**Volume per atom of HfTiN2 (C2/m) as a function of biaxial strain in the (100) plane**

Question: at which biaxial strain in the (100) plane does the volume per atom of HfTiN2 (C2/m) reach 10.626 Å³, within 0.030 Å³? The answer is obtained from PBEsol calculations in VASP. Calculations are available only at 0, +1.5, +3 and +4.5 %.

Run 1: 0 %, result 10.428 Å³. It is known that stretching a crystal usually gives it more volume. As the value so far is too low, the search continued with +3 %. The result was 10.823 Å³. A straight line through the last two runs reaches the target at about +1.5 %. The nearest available setting is +1.5 %, which gives 10.623 Å³. This meets the target within the tolerance. No further runs were made.